Search over biaxial strain in the (11-20) plane for a target density in ZrMoN2 (P-3m1)

At which biaxial strain in the (11-20) plane does the density of ZrMoN2 (P-3m1) come to 8.148 g/cm³, within 0.030 g/cm³? PBEsol calculations in the unnamed code were used to find out. Runs were possible only at -1.5, 0, +1.5 and +3 %.

The search started at +3 %, which gave 7.932 g/cm³. It was known that stretching a crystal usually lowers its density. As the current value was too low, the search moved to +1.5 %, which gave 8.090 g/cm³. The result moved toward the target without reaching it. The search continued to 0 %, which gave 8.244 g/cm³. Between the neighbouring settings 0 % and +1.5 % the result crossed 8.148 g/cm³, but no available setting came within the tolerance. The best result was 8.090 g/cm³, from +1.5 %. A linear estimate placed the crossing near +0.9 %.